Task: find the biaxial strain in the (0001) plane at which InN (wurtzite) has a Young's modulus of 143.8 GPa, within 0.4 GPa. The runs use PBEsol in Quantum ESPRESSO 7.5. Runs are possible only at 0, +1.5, +3 and +4.5 %.

The calculation at +4.5 % comes first. It gives 134.2 GPa.

The first run sat at an end of the range. Its value was too low. So only the settings on one side are left. We try +1.5 % next and get 142.6 GPa.

The direction was right, but the step was too short. So we go on to 0 %. The result is 143.6 GPa.

This is within the tolerance. The search ends.